The aim here is to find the biaxial strain in the (001) plane at which the density of AlSb (zinc blende) reaches 4.08 g/cm³, within 0.01 g/cm³. Calculations with PBE in CP2K provide the answer. Because runs can only be performed at 0, +1, +2 and +3 %, the question comes down to choosing among these settings.

Starting at +3 %, the calculation returns 3.96 g/cm³. So far the result is too low. Physics offers a guide here: stretching a crystal usually lowers its density. Following that hint, the next run uses +1 % and yields 4.04 g/cm³. A linear estimate from the last two runs points to roughly 0.0 %, so the next run uses the nearest available setting, 0 %, and yields 4.08 g/cm³. That is within the tolerance, so the search ends there, after three runs.

Taken together, the calculations described so far appear in the following table in the order in which they were run.

```
strain (%)  density (g/cm³)
3                      3.96
1                      4.04
0                      4.08
```